Calculations with PBEsol, carried out in VASP 6.6.1, are used to find the pressure at which LaYGa2O6 (P4/mmm) has a lattice parameter c of 7.55 Å, to within 0.01 Å. At settings other than 0, 3, 6 and 9 GPa, no runs could be done.

Starting at 0 GPa, one obtains 7.65 Å.

The current result is too high, and pressure usually shortens the lattice parameters. This fixes the side on which the next setting is chosen. At 3 GPa the calculation gives 7.62 Å.

Drawing a straight line through the two most recent results gives an estimate of about 10.0 GPa. At the nearest available setting, 9 GPa, the value is 7.55 Å.

This lies within the tolerance, and the search ends after three runs.

The runs described above are listed below in the order in which they were carried out.

| pressure (GPa) | c (Å) |
|---|---|
| 0 | 7.65 |
| 3 | 7.62 |
| 9 | 7.55 |